Finding the biaxial strain in the (001) plane that gives NiSi (Pnma) the wanted mean nearest-neighbour distance

Goal: the biaxial strain in the (001) plane that brings the mean nearest-neighbour distance of NiSi (Pnma) to 2.285 Å, within 0.001 Å. Each run is a calculation with PBEsol in SIESTA. The setup allows runs at 0, +1, +2 and +3 %, with no settings in between or beyond these.

First run: at +3 %, the value is 2.301 Å.

So far the result is too high. It is known that stretching a crystal usually moves its atoms apart. That points to +2 % as the next setting, and it gives 2.293 Å.

A linear estimate from the last two points puts the target near +1.0 %. I run at +1 %, the closest setting, and get 2.285 Å.

The target of 2.285 Å is now met within the tolerance, so the search ends after three runs.

The runs described so far are listed below in the order in which they were done.

| strain (%) | mean nearest-neighbour distance (Å) |
|---|---|
| 3 | 2.301 |
| 2 | 2.293 |
| 1 | 2.285 |